Among 14 crystals that contain arsenic, we look for a minimum direct gap of 5.11 eV, within 0.08 eV. Calculations with PBE+D3(BJ) in GPAW 26.7.0 handle one candidate at a time. The mean nearest-neighbour distance of every candidate is known from previous calculations. Here they are.

```
candidate   structure  mean nearest-neighbour distance (Å)
Al3As2P         I-4m2                               2.4149
CuAsBr4          C2/m                               2.6413
NaBiAsBr          R3m                               2.8251
Al3SbAs2         P3m1                               2.4882
SbAsF6             Pm                               1.8805
SbAsTe2S          R3m                               2.8277
As2S3          P2_1/c                               2.2953
Al2AsP            R3m                               2.3872
Mg2AsI            R3m                               2.6018
As2S3             P-1                               2.2849
Si2AsP             Cm                               2.3055
Sb4AsTe4Br         Cm                               2.9151
AlB2Sb2As        P3m1                               2.2320
LaVAs2Cl2          Pm                               2.5052
```

Past calculations on crystals that contain arsenic point to a trend. A larger mean nearest-neighbour distance mostly comes with a smaller minimum direct gap. This guides the choice of candidates. The first candidate is LaVAs2Cl2. Its minimum direct gap comes out at 0.66 eV. The result falls short. We turn to a crystal with a smaller mean nearest-neighbour distance: SbAsF6, at 1.8805 Å. Its result is 5.06 eV. This crystal matches 5.11 eV closely enough. The search is over.